Search for the shear strain between [100] and [010] that gives CsKPdBr4 (Pmmm) a target mean nearest-neighbour distance

The question is at which shear strain between [100] and [010] the mean nearest-neighbour distance of CsKPdBr4 (Pmmm) reaches 2.800 Å, within 0.001 Å. Calculations with PBE in CP2K 2026.2 answer it. The set of accessible settings is limited to 0, +2.25, +4.5 and +6.75 %.

Run 1: 0 %. Result: 2.823 Å. The first run used a setting at one end of the range. Its result was too high. Only settings on one side now remain. The next run uses +2.25 %. It gives 2.815 Å. A linear estimate from the last two runs gives about +6.5 %. The closest setting available is +6.75 %. The run there gives 2.800 Å. The condition is fulfilled. No further runs are needed.

Below, the runs are listed in the order in which they were carried out.

<table>
<tr><th>strain (%)</th><th>mean nearest-neighbour distance (Å)</th></tr>
<tr><td>0</td><td>2.823</td></tr>
<tr><td>2.25</td><td>2.815</td></tr>
<tr><td>6.75</td><td>2.800</td></tr>
</table>